Screening films with (010) faces for a wanted density of states near the Fermi level

Out of 12 films with (010) faces, which one has a density of states near the Fermi level of 0.64 states/eV per atom, to within 0.03 states/eV per atom? I calculated the candidates one by one with PBEsol in GPAW. The table below lists the mean nearest-neighbour distance of each candidate, as known from earlier calculations.

```
candidate,crystal structure,film,mean nearest-neighbour distance (Å)
MgScGe2(010),Amm2,8.1 Å,2.648
TaWSi3Ge(010),Amm2,4.6 Å,2.558
ZrTiSi2(010),P2_1/m,5.5 Å,2.488
HfNb2MoC4(010),C2/m,6.3 Å,2.091
Nb5Mn3Fe2(010),–,"11 Å, Fe at the surface",2.528
AlCuAg2(010),Cm,8.9 Å,2.540
TaNbP2(010),Pmm2,5.0 Å,2.446
ScVSiGe(010),Pmc2_1,10.1 Å,2.510
NbW3(010),Cmmm,4.5 Å,2.591
VMo2Si5Ge(010),Cm,4.5 Å,2.492
ZrHfC2(010),Pmmn,4.6 Å,2.198
TaNb(010),Cmmm,11.6 Å,2.775
```

In films with (010) faces, the mean nearest-neighbour distance and density of states near the Fermi level have tended to move together in earlier results: a larger mean nearest-neighbour distance mostly means a higher density of states near the Fermi level. That guides the search. First up is TaWSi3Ge(010), and its density of states near the Fermi level is 0.80 states/eV per atom. That is too high, so the next candidate should have a smaller mean nearest-neighbour distance: ZrTiSi2(010), with 2.488 Å. It gives 0.55 states/eV per atom. A linear estimate based on the last two results points to a mean nearest-neighbour distance of around 2.513 Å. I took ScVSiGe(010), whose mean nearest-neighbour distance of 2.510 Å is closest, and got 1.04 states/eV per atom. The value is above the target. A crystal with a smaller mean nearest-neighbour distance is needed, so I took VMo2Si5Ge(010) (mean nearest-neighbour distance of 2.492 Å), and it gives 0.66 states/eV per atom. So this is the one, and the search ends after four runs.